**Search for the biaxial strain in the (001) plane that gives TaV2 (cubic Laves) a target density of states near the Fermi level**

At which biaxial strain in the (001) plane does TaV2 (cubic Laves) have a density of states near the Fermi level of 1.302 states/eV per atom? A deviation of up to 0.006 states/eV per atom is accepted. The search uses PBEsol calculations run in the unnamed plane-wave code. Calculations can be performed at 0, +1, +2 and +3 % and at no other setting.

A first run at +3 % gives 1.186 states/eV per atom. Step one took the extreme setting. The value came out too low. This leaves settings on a single side. +2 % is chosen next. The result is 1.243 states/eV per atom. By a straight line through the last two points, the target lies near +1.0 %. +1 % is the nearest setting available. It yields 1.289 states/eV per atom. The last change helped but fell short. The next setting, 0 %, lies further in the same direction. It gives 1.304 states/eV per atom. This value is within the tolerance around the target of 1.302 states/eV per atom. The search is complete after four runs.